I am looking for a crystal among 9 crystals of space group P6_3mc that contain tellurium whose band gap is 1.412 eV, within 0.060 eV. Each candidate is calculated in turn with PBEsol in VASP 6.6.1. Here is the mean atomic mass of each candidate, known beforehand.

```
candidate  mean atomic mass (u)
Zn2CdTe3                    104
Zn2HgTe3                    119
MgZn3Te4                     91
Mg2TeS                       52
Zn2TeS                       73
CdTe                        120
Hg2TeS                      140
Cd2TeS                       96
MgTe                         76
```

For crystals of space group P6_3mc that contain tellurium, earlier results suggest that a higher mean atomic mass mostly goes with a smaller band gap, and the choice of candidates follows this. I start with Hg2TeS, which gives 0.000 eV. The value falls short, so I move to Cd2TeS, where the mean atomic mass is lower (96 u). It gives 0.000 eV. Below target. The next choice is Mg2TeS, with a lower mean atomic mass of 52 u, giving 1.448 eV. This is the crystal that was looked for, so the search ends here.